The aim is to find the biaxial strain in the (001) plane that brings the density of Nb3Al (Pm-3n) to 7.58 g/cm³ with a tolerance of 0.02 g/cm³. Calculations are carried out at the PBEsol level in GPAW. Runs are available exclusively at -3, -2, -1 and 0 %, and no intermediate settings were examined.

At 0 %, the first run returns 7.48 g/cm³. The result to date is too low. It is established that stretching a crystal usually lowers its density, so the search continues with -1 %, for which a value of 7.54 g/cm³ is obtained. A linear estimate from the two latest runs gives approximately -1.7 %. Running at the nearest available setting, -2 %, yields 7.64 g/cm³. The target of 7.58 g/cm³ lies between the results for the adjacent settings -2 % and -1 %, yet neither falls within the tolerance. The closer of the two is -1 %, at 7.54 g/cm³, and linear interpolation places the target at approximately -1.4 %.

A chronological summary of all runs discussed above is provided in the table that follows.

```
strain (%)  density (g/cm³)
0                      7.48
-1                     7.54
-2                     7.64
```